Which of the crystals that contain arsenic reaches the wanted minimum direct gap

This search goes through 14 crystals that contain arsenic until one reaches a minimum direct gap of 1.7 eV within 0.1 eV. Calculations use PBE0 in PySCF, one candidate at a time. Before these calculations, all structures had been relaxed with PBE.

Known values of the mean atomic mass for the candidates:

| candidate | mean atomic mass (u) |
|---|---|
| Al2SbAs (P-4m2) | 62.66 |
| GaAlAs2 (P3m1) | 61.64 |
| Al3SbAsP (P3m1) | 51.43 |
| Al4As3P (I-42m) | 45.46 |
| AlIn2SbAs2 (I-4m2) | 88.04 |
| Al3Sb2As (P3m1) | 66.56 |
| Al2In2Sb2AsP (Pmm2) | 79.13 |
| GaAlAs2 (P-4m2) | 61.64 |
| BAs (zinc blende) | 42.87 |
| InAs (zinc blende) | 94.87 |
| AlGaSbAs (P3m1) | 73.35 |
| CaCd2As2 (P-3m1) | 82.95 |
| Al2SbAs (P3m1) | 62.66 |
| Si3As4 (P-43m) | 54.85 |

Among crystals that contain arsenic, a higher mean atomic mass has mostly gone with a smaller minimum direct gap in earlier results. The search uses this to pick candidates.

1. The first candidate is InAs, with a minimum direct gap of 0.5 eV.
2. Too low. The next candidate, Al2In2Sb2AsP, has a lower mean atomic mass of 79.13 u and gives 1.4 eV.
3. A straight line through the two latest results suggests a mean atomic mass of about 73.88 u. The next run is for AlGaSbAs, at 73.35 u, and gives 1.3 eV.
4. This runs against the rule of thumb. The result for AlGaSbAs lies further from the target, so the mean atomic mass does not tell the whole story. Since the value is too low, we choose Al3Sb2As, whose mean atomic mass is lower at 66.56 u. The result is 1.7 eV.

This crystal matches the target of 1.7 eV, and the search ends after four runs.